Goal: a formation energy of -0.95 eV/atom ± 0.10 eV/atom among 14 crystals that contain zirconium. Candidates are calculated one by one (r2SCAN, the unnamed code). Earlier calculations give the mean nearest-neighbour distance of each candidate:

```
candidate           mean nearest-neighbour distance (Å)
BaSrZrSnO6 (Pmmm)                                  2.23
Zr2AlC (P6_3/mmc)                                  2.49
Zr3NbN4 (P-6m2)                                    2.25
LaZrNO2 (Pmma)                                     2.16
Zr3TiSi4Ge4 (C222)                                 2.65
Zr3NbO8 (Pmmm)                                     2.18
ThZr2O6 (P-31m)                                    2.13
ZrHfSiGe (P4/mmm)                                  2.70
ZrHf3WMoN6 (R3)                                    2.23
Zr3HfO8 (I4/mmm)                                   2.20
ZrSnS4 (I-4)                                       2.41
ZrSiGe2O6 (Pmm2)                                   1.85
Zr3C2 (P-3m1)                                      2.28
Zr4HfO10 (I4/m)                                    2.20
```

Among crystals that contain zirconium, a larger mean nearest-neighbour distance has mostly gone with a higher formation energy in earlier results, and the choice follows this.

First: ZrHfSiGe, giving -0.72 eV/atom. Too high, hence Zr3TiSi4Ge4, with mean nearest-neighbour distance 2.65 Å, which is smaller. It gives -0.49 eV/atom. Zr3TiSi4Ge4 moves away from the target, so mean nearest-neighbour distance is not the only factor. Continuing. To come down, the search turns to a smaller mean nearest-neighbour distance: Zr2AlC (mean nearest-neighbour distance 2.49 Å) yields -0.78 eV/atom. A straight line through the last two results puts the target at a mean nearest-neighbour distance of about 2.40 Å. Nearest among those left is ZrSnS4 (2.41 Å), which gives -0.93 eV/atom. So this crystal is the one sought.